For HfSeS (P-3m1), the number of layers is sought at which the minimum direct gap equals 1.371 eV within a tolerance of 0.004 eV. The minimum direct gap is calculated with LDA using GPAW 26.7.0. All calculations used structures that had previously been relaxed with PBE+D3(BJ). Calculations are available only at 1, 2, 3 and 4 layers.

At 1 layer, the starting point, the calculation gives 1.456 eV. A value that is too high at the very edge of the range leaves only one direction open. Accordingly, 3 layers is tried next, with a result of 1.381 eV. The change was in the right direction, though insufficient. Continuing further, a run at 4 layers gives 1.369 eV. This is within the tolerance of the target, and the search ends here.